This section seeks the biaxial strain in the (0001) plane for which Ti8C5 (R-3m) attains a mean nearest-neighbour distance of 2.1169 Å, allowing a deviation of 0.0008 Å. The mean nearest-neighbour distance is calculated with GFN1-xTB using tblite 0.8.0. Runs were possible at -2.25, -1.5, -0.75 and 0 % only, and the discussion below is confined to these settings.

As a starting point, the calculation at 0 % gives 2.1278 Å.

At −1.5 %, the calculation gives 2.1170 Å. This setting was selected because the preceding value was too high and because stretching a crystal usually moves its atoms apart.

With this result, the target of 2.1169 Å is met within the tolerance, and the search concludes after two runs.